Which of 12 crystals of space group P-6m2 has a density of states near the Fermi level of 0.54 states/eV per atom, within 0.03 states/eV per atom? To find out, the density of states near the Fermi level was calculated for one candidate after another with r2SCAN+D3(BJ) in VASP. The mean atomic mass was already available for all the candidates and is listed below.

```
candidate   mean atomic mass (u)
NaGaTeSe                      75
TiNbS4                        45
NbInTe2Se2                   103
HfZnGa2O6                     48
ReTeS                        115
ScTaP2Cl2                     60
NbGaTe2Se2                    96
NbTlTe2Se2                   118
TaBiP2Cl2                     87
TiWTe2Se2                    107
NbAlTe2Se2                    89
SiSnN2                        44
```

Earlier results for crystals of space group P-6m2 show that those with a higher mean atomic mass mostly have a higher density of states near the Fermi level, and this was used to guide the choice of candidates. The first candidate is SiSnN2, and its density of states near the Fermi level comes out as 0.48 states/eV per atom. The value is below the target, so the next candidate has a higher mean atomic mass. This is HfZnGa2O6 (48 u), which gives 0.10 states/eV per atom. For HfZnGa2O6 the value went the wrong way, which shows that the mean atomic mass does not decide everything. The search carries on from here. Since the result is too low, I moved to TaBiP2Cl2, whose mean atomic mass is higher at 87 u, and this gives 0.53 states/eV per atom. Since this is within the tolerance, the search ended here with the crystal that was being looked for, having needed three runs.